The aim is to find the share of S replaced by Se at which YS (rock salt) has a Poisson's ratio of 0.3084 (tolerance 0.0010). Calculations were run with PBEsol in VASP 6.6.1. The available settings are limited to 0, 25, 50, 75 and 100 %.

The first run, at 75 %, gives 0.3200. Too high so far. To establish the direction, a second point is taken at 100 %, which yields 0.3245. From a linear estimate the target should lie at roughly 11 %. The run is made at 0 %, the closest available setting, and returns 0.3029. A straight line through the last two runs reaches the target at about 25 %. The nearest available setting is 25 %, which gives 0.3090. That lies close enough to 0.3084, and the search stops after four runs.